**Which of the films that contain tin comes closest to the wanted surface energy**

Which of 8 films that contain tin has a surface energy of 1.029 J/m², within 0.030 J/m²? The surface energy is calculated with SevenNet-0 in SevenNet, one candidate at a time. For each candidate, the mean nearest-neighbour distance is already available from previous calculations.

```
candidate        crystal structure    film  mean nearest-neighbour distance (Å)
AuSn4(001)                    Ccce  10.0 Å                                 2.81
Li2Au3Sn(010)                 C2/m   8.4 Å                                 2.74
CdSnO3(001)                   Pnma   8.3 Å                                 2.12
Ni3Sn(10-10)              P6_3/mmc   9.1 Å                                 2.49
SnPbSe2(100)                P4/nmm   8.7 Å                                 2.83
GaCo2Sn(110)                P4/mmm   6.4 Å                                 2.51
CuAu3Sn4(100)                 C2/m  10.8 Å                                 2.69
GeSn2Te2Se(010)             P2_1/m   4.3 Å                                 2.80
```

In earlier results for films that contain tin, the mean nearest-neighbour distance and the surface energy mostly move in opposite directions: a larger mean nearest-neighbour distance comes with a lower surface energy. The search uses this.

Starting with Li2Au3Sn(010), the result is 0.537 J/m². This is too low, so a crystal with a smaller mean nearest-neighbour distance is next: Ni3Sn(10-10), with 2.49 Å. It gives 1.079 J/m². A straight line through the last two results puts the target at a mean nearest-neighbour distance of about 2.51 Å. Of the remaining candidates, GaCo2Sn(110) is nearest, with 2.51 Å. It gives 1.040 J/m². The search is complete. This crystal is the one that was looked for.